On the biaxial strain in the (001) plane required for a given density of TiAl2 (Pmmn)

For TiAl2 (Pmmn), the biaxial strain in the (001) plane is sought at which the density comes to 3.549 g/cm³, within 0.007 g/cm³. Each run is a calculation with PET-OMAD-S in UPET 0.3.1. The set of settings at which calculations were possible is limited to -1.5, -0.75, 0, +0.75 and +1.5 %.

The first calculation, at 0 %, gives 3.476 g/cm³. The search has so far produced a value that is too low. As stretching a crystal usually lowers its density, the next run is made at -0.75 %, which returns 3.514 g/cm³. A linear estimate from the last two runs places the target near -1.44 %. The closest setting that can be used is -1.5 %, and there the value is 3.553 g/cm³. This lies within the tolerance around the target of 3.549 g/cm³, and the search ends after three runs.